Strain along [11-20] under uniaxial stress and the volume per atom of CdS (NiAs type)

This section determines the strain along [11-20] under uniaxial stress at which the volume per atom of CdS (NiAs type) reaches 20.13 Å³, within 0.01 Å³, using MACE-MPA-0+D3(BJ) calculations in MACE 0.3.16. Calculations are available only at the settings -1, 0, +1 and +2 %.

The search begins at +2 %, where the result is 20.24 Å³. It is known that stretching a crystal usually gives it more volume. As the result so far is too high, the search moves to +1 %, where the value is 20.18 Å³. The last two runs, joined by a straight line, point to roughly +0.2 %. At 0 %, the closest setting that can be used, the result is 20.13 Å³. This is within the tolerance, and the search ends after three runs.